For Fe3Co5 (Pmm2), we search for the strain along [001] under uniaxial stress at which the uniaxial stress equals −3.54 GPa within 0.40 GPa. All runs use PBE in the unnamed code. Only -1.5, -0.75, +0.75 and +1.5 % are available as settings for the runs.

The first run, at +1.5 %, gives 4.06 GPa. We know that more stretching needs more tensile stress. With the current value too high, this points to −0.75 %, which yields −1.94 GPa.

A linear estimate puts the target at about −1.35 %. The closest available setting is −1.5 %, which yields −3.78 GPa. This matches the target −3.54 GPa within the tolerance, so no further run is needed. The search uses three runs.